Calculations with r2SCAN in GPAW are used, one candidate at a time, to find which of 14 films that contain chlorine has an ionisation energy of 5.03 eV to within 0.08 eV. Earlier calculations give the band gap of each candidate, as listed below.

```
candidate         crystal structure    film  band gap (eV)
YClO(100)                    P4/nmm   7.7 Å            5.2
Mg2PCl(11-20)                 P-6m2   6.7 Å            2.1
Cs2SnCl6(111)                 Fm-3m   6.0 Å            3.5
BaCSNCl(010)                 P2_1/m   7.0 Å            4.3
Ba2TlPCl2(11-20)              P-6m2   4.4 Å            0.7
InCl(001)                      Cmcm  15.8 Å            1.8
RbCl(001)                 rock salt  16.7 Å            5.5
MgCdAsCl(11-20)                P3m1   6.6 Å            1.0
CsClO3(11-20)                   R3m  12.7 Å            5.8
CsGeCl3(11-20)                  R3m   7.7 Å            3.6
NaCl(001)                 rock salt   8.4 Å            5.9
RbK2Cl3(010)                   Immm   9.5 Å            5.6
CsCl(110)                 CsCl type   5.6 Å            5.1
Rb2TeCl6(111)                 Fm-3m  12.2 Å            2.9
```

Among films that contain chlorine, a larger band gap has mostly gone with a higher ionisation energy in earlier results, and the choice of candidates follows this.

Starting with Cs2SnCl6(111), the calculation gives 7.13 eV. Since the value is too high, a crystal with a smaller band gap is chosen next. This is Ba2TlPCl2(11-20), with 0.7 eV, and it gives 2.99 eV. From a straight line through the last two points, a band gap of about 2.1 eV should meet the target. The nearest candidate left is Mg2PCl(11-20), at 2.1 eV, giving 5.01 eV. With this result inside the tolerance, the search among crystals ends after three runs.